Selection from crystals of three elements on the basis of effective hole mass

We require a crystal, from 11 crystals of three elements, whose effective hole mass is 2.092 mₑ (tolerance 0.070 mₑ). Each candidate is calculated in turn with VASP 6.6.1 at the mBJ level. The crystal structures were relaxed beforehand with r2SCAN.

Previous calculations provide the minimum direct gap for each candidate, as follows.

| candidate | structure | minimum direct gap (eV) |
|---|---|---|
| In2AsP | Pm | 0.996 |
| In3BN4 | Pm | 1.082 |
| BiSbO4 | Cmmm | 2.858 |
| Zn6Te5O | P31m | 1.119 |
| GaAlP2 | Cm | 2.513 |
| MgHgO2 | R-3m | 3.615 |
| Sr3Nb2O8 | R-3m | 5.707 |
| Cd4TeSe3 | Cm | 1.611 |
| Y2Mg3Bi4 | P-43m | 1.567 |
| Al4GaAs5 | Cm | 2.539 |
| Si7PbC8 | F-43m | 2.154 |

Past results for crystals of three elements suggest that a larger minimum direct gap mostly means a larger effective hole mass, and this is used to guide the search.

First candidate: BiSbO4, giving an effective hole mass of 0.822 mₑ. Next comes Sr3Nb2O8, chosen for its larger minimum direct gap of 5.707 eV because the last result was too low, and it yields 2.815 mₑ. Being too high, this points towards a smaller minimum direct gap. The candidate MgHgO2, with a minimum direct gap of 3.615 eV, gives 1.661 mₑ. Search closed after three runs. On the results to date and the rule used to guide the search, the required crystal should have a minimum direct gap between 3.615 eV and 5.707 eV. None of the candidates not yet tried falls within that range. The nearest result was that of MgHgO2, at 1.661 mₑ.